Tuning the band gap of GaS (P6_3/mmc) through the number of layers

The aim of this part of the work was to locate the number of layers for which the band gap of GaS (P6_3/mmc) equals 4.01 eV within a tolerance of 0.04 eV. The calculations were carried out with PBE0@PBE in GPAW. All calculations were performed on structures that had previously been relaxed with PBE+D3(BJ). Since runs are possible only at 1, 2, 3 and 4 layers, the answer is restricted to these values.

The search started from 3 layers, which gives a value of 3.25 eV. Being too low, this result called for a second run to establish the direction of change. At 2 layers, we obtain 3.50 eV. Although the change went the right way, it was too small, and the next calculation was therefore made further on, at 1 layer. It yields 4.02 eV. This value lies within the tolerance, so the search was complete after three runs.

For completeness, every run discussed in this section is collected in the following table, arranged in the order in which it was carried out.

| layers | band gap (eV) |
|---|---|
| 3 | 3.25 |
| 2 | 3.50 |
| 1 | 4.02 |